For TiSi2 (Fddd), the pressure was sought at which the lattice parameter b equalled 7.9537 Å to within 0.0100 Å. All runs used PBEsol in ABINIT 10.8.3. Runs were restricted to 0, 4, 8 and 12 GPa.

A first calculation at 0 GPa returned 8.1758 Å. Because pressure usually shortens the lattice parameters, and because the value so far was too high, the search continued with 4 GPa. This run gave 8.0955 Å. A straight line through the last two runs reached the target at about 11.1 GPa. The nearest available setting was 12 GPa, which gave 7.9594 Å. The result met the target of 7.9537 Å within the tolerance, so no further runs were made.